Tuning the ionisation energy of Li2TiF6 (P4_2/mnm) by thickness of a film with (001) faces

The thickness of a film with (001) faces is sought at which the ionisation energy of Li2TiF6 (P4_2/mnm) comes to 8.338 eV, to within 0.003 eV. Runs use PBEsol with Quantum ESPRESSO 7.5. The entries for this crystal cover 4.5, 8.9, 13.4 and 17.8 Å and no other settings.

At 17.8 Å, the starting point, the result is 8.332 eV.
A value below the target at the end of the range leaves only one direction open. The run with 13.4 Å comes next and gives 8.339 eV.
The result lies within the tolerance, and the search stops here.